A search among crystals of space group I-4 that contain selenium for a given minimum direct gap

The aim is to find, among 13 crystals of space group I-4 that contain selenium, one whose minimum direct gap is 3.04 eV within 0.09 eV. Candidates are done one at a time, with HSE06@PBE in GPAW 26.7.0. The structures were not relaxed with the method used here. They were relaxed with PBEsol first. For all candidates the mean atomic mass is known in advance.

```
candidate    mean atomic mass (u)
HgAl2Se4                     81.5
GaInAg2Se4                   89.5
BaLiAgGeSe4                  80.1
Li2CdSiSe4                   58.8
In2CdSe4                     94.0
LiLaW2Se8                    95.4
ZnAl2Se4                     62.2
LiIn2AuSe4                   93.7
Ga2CdSe4                     81.1
MgAg2SiSe4                   73.0
LiIn2AgSe4                   82.5
Al2CdSe4                     68.9
ZrSnSe4                      87.6
```

In crystals of space group I-4 that contain selenium, mean atomic mass and minimum direct gap mostly move in opposite directions, according to earlier results. So a higher mean atomic mass points to a smaller minimum direct gap. This guides the choice.

First comes BaLiAgGeSe4, with a minimum direct gap of 1.49 eV. Since this falls short of the target, the search moves to a lower mean atomic mass. ZnAl2Se4 has 62.2 u and gives 3.22 eV. That is too high. The next candidate has a higher mean atomic mass. It is Al2CdSe4, at 68.9 u, and it gives 2.99 eV. This is the crystal that was sought. The search ends.